**Finding the pressure that sets the lattice parameter a of CeRuPO (P4/nmm)**

The task is to find the pressure at which CeRuPO (P4/nmm) has a lattice parameter a of 4.035 Å, within 0.006 Å. Each trial is a MACE-MPA-0 calculation in MACE. The calculations can be carried out only at the following settings: 0, 5, 10, 15 and 20 GPa.

We begin at 20 GPa and obtain 3.912 Å. Our value is too low at this stage. Since pressure usually shortens the lattice parameters, the next setting to try is 15 GPa, and it gives 3.936 Å. From a linear estimate, about -5.6 GPa should hit the target. The closest available setting is 0 GPa, and its result is 4.032 Å. This lies within the tolerance, so we are finished after three runs.